## A numerical search through films that contain sulfur for a wanted electron affinity

The question is which of 12 films that contain sulfur has an electron affinity of 2.898 eV, within 0.060 eV. I calculate the electron affinity for one candidate at a time with PBEsol in Quantum ESPRESSO. The table below lists the band gap of each candidate, taken from earlier calculations.

```
candidate          crystal structure                     film  band gap (eV)
CdPb3S4(11-20)                  R-3m                    6.1 Å           0.35
ZnSiS3(010)                       Cc                   16.7 Å           1.69
Cd2SnPb2S5(11-20)                R3m                    6.0 Å           0.31
Cu2SiSeS2(010)                  Imm2                   11.0 Å           0.39
Na3PSeS3(001)                      –  14 Å, Se at the surface           2.12
ZnCd3Se3S(010)                    Cm                    8.3 Å           1.70
BaSeS(010)                        Cc                    9.6 Å           1.36
PbS2(100)                     I4/mcm                   12.1 Å           0.32
TiSnS4(110)                        –    8 Å, S at the surface           0.58
Na3LiS4(11-20)                 P-6m2                    8.6 Å           1.26
BaS2(001)                       Cmcm                   12.0 Å           0.81
Pb2SeS(11-20)                   P3m1                    8.4 Å           0.77
```

Guide for the search: among films that contain sulfur, earlier results show that a larger band gap mostly comes with a smaller electron affinity.

The first candidate is BaS2(001), which gives 3.037 eV. Too high. The next candidate has a larger band gap: Na3LiS4(11-20) (1.26 eV). The result is 2.884 eV. This crystal is the one I was looking for, so the search ends here.